### Effective hole mass across crystals that contain caesium: finding a match to the target

Out of 10 crystals that contain caesium, which one has an effective hole mass of 0.127 mₑ within 0.010 mₑ? Candidates are calculated one at a time with PBE+D3 in CP2K 2026.2 to answer this. Earlier calculations already give the band gap for every candidate, as listed here:

```
candidate             structure  band gap (eV)
Cs2Pb2I3Br2Cl              Fmmm           1.30
Cs2BaPbCl6               P4/mmm           2.72
Cs2GeSnBr3Cl3              Pmmm           0.44
Cs2AgSbBr6                Fm-3m           0.89
Cs2Pb2IBr2Cl3              Fmmm           1.59
CsPbI3         cubic perovskite           1.09
Cs2GeSnBr4Cl2              Pmmm           0.38
CsGeI3         cubic perovskite           0.37
Cs3HI2                   P4/mmm           2.88
Cs2GeSnBrCl5               Pmmm           0.64
```

The choice of candidates is guided by earlier results for crystals that contain caesium, in which a larger band gap has mostly gone together with a larger effective hole mass.

For the first candidate, Cs2BaPbCl6, the calculated effective hole mass is 0.349 mₑ. That is too high, so the next candidate should have a band gap that is smaller: Cs2Pb2I3Br2Cl, with 1.30 eV. It gives 0.131 mₑ. Since this meets the target value 0.127 mₑ, the search is finished.